### Screening crystals that contain titanium by formation energy

Find one of 10 crystals that contain titanium whose formation energy is -3.28 eV/atom, within 0.10 eV/atom. You compute the candidates one after another using LDA in Quantum ESPRESSO. Here is the known mean atomic mass of each candidate.

| candidate | structure | mean atomic mass (u) |
|---|---|---|
| Ti2In | I4/mmm | 70.18 |
| ScTi3N4 | Pm-3m | 30.57 |
| TiAlCuIr | F-43m | 82.65 |
| Ti3Hg | Cu3Au type | 86.05 |
| Ti3O5 | Cmcm | 27.95 |
| HfTiC2 | P-6m2 | 62.59 |
| TiNbC | R3m | 50.93 |
| La2Ti3Ag2O10 | I4/mmm | 46.89 |
| Ti3In | Pm-3n | 64.61 |
| Zr2Hf2Ti3N7 | R3m | 55.79 |

The choice follows a trend from earlier results for crystals that contain titanium. Where the mean atomic mass is higher, the formation energy is mostly higher as well.

For Ti3In, the first candidate, you obtain -0.21 eV/atom.

The result lies above the target. You move to a lower mean atomic mass and pick Ti3O5 (27.95 u), which yields -3.34 eV/atom.

That matches the target of -3.28 eV/atom, and the search ends after two runs.